The task here is to find the strain along [11-20] under uniaxial stress that brings the uniaxial stress of Al2GaInO6 (R3) to −4.457 GPa, with a tolerance of 0.800 GPa. The answer comes from calculations with PBE using VASP. Calculations are available only at the following settings: -3, -1.5, +1.5 and +3 %.

At +1.5 %, the first calculation gives 4.259 GPa. The value so far is too high. Since more stretching needs more tensile stress, the next setting should lie on the side this indicates, so we try −3 %. It gives −8.694 GPa. From a straight line through the two most recent results, the target lies at about −1.5 %. So the next run is at −1.5 %, the nearest available setting. It gives −4.352 GPa. With this, the target of −4.457 GPa is met within the tolerance, and the search is complete.